## Selecting from crystals that contain aluminium a crystal with a wanted minimum direct gap

Task: search 12 crystals that contain aluminium for a minimum direct gap of 1.132 eV within 0.200 eV, running HSE06 in the unnamed code for one candidate at a time. Structures: relaxed with LDA before the calculations reported here. For each candidate, the mean atomic mass is given:

| candidate | structure | mean atomic mass (u) |
|---|---|---|
| AlGa4In3Sb8 | R3m | 101.5 |
| Al2InP3 | P3m1 | 43.6 |
| AlInCdO4 | R3m | 45.5 |
| GaAlN2 | Cm | 31.2 |
| ScAlO3 | R-3 | 24.0 |
| ScAl2BiO6 | P4/mmm | 40.4 |
| LaAl2BiO6 | P4/mmm | 49.8 |
| Sc3AlN4 | Cmmm | 27.2 |
| GaAlSb2 | Cm | 85.1 |
| Al2InBAs4 | R3m | 59.9 |
| TaAlO4 | Pc | 45.3 |
| Al4C3 | R-3m | 20.6 |

Guide: in earlier results for crystals that contain aluminium, the minimum direct gap is mostly smaller where the mean atomic mass is higher.

Candidate 1 is GaAlN2, which gives 4.409 eV. Too high, so the next pick has a higher mean atomic mass: GaAlSb2, 85.1 u, giving 1.145 eV. This is the one looked for. It agrees with 1.132 eV within the tolerance.